### Biaxial strain in the (0001) plane as a control on the minimum direct gap of CdAs2O6 (P-31m)

This section traces a search for the biaxial strain in the (0001) plane at which the minimum direct gap of CdAs2O6 (P-31m) equals 2.172 eV, within 0.030 eV, based on PBE calculations performed in Quantum ESPRESSO 7.5. Before these calculations, the crystal structures had been relaxed with PBEsol. It should be kept in mind that the calculations were restricted to -1.5, -0.75, 0, +0.75 and +1.5 %.

Starting at 0 %, the result is 2.554 eV. The value is too high, but with only one point the direction is unclear. A run at +0.75 % gives 2.374 eV.

From a linear estimate based on the last two runs, the target should lie near +1.59 %. A run at the nearest available setting, +1.5 %, gives 2.178 eV. The value falls within the tolerance, and the search stops here, having used three runs.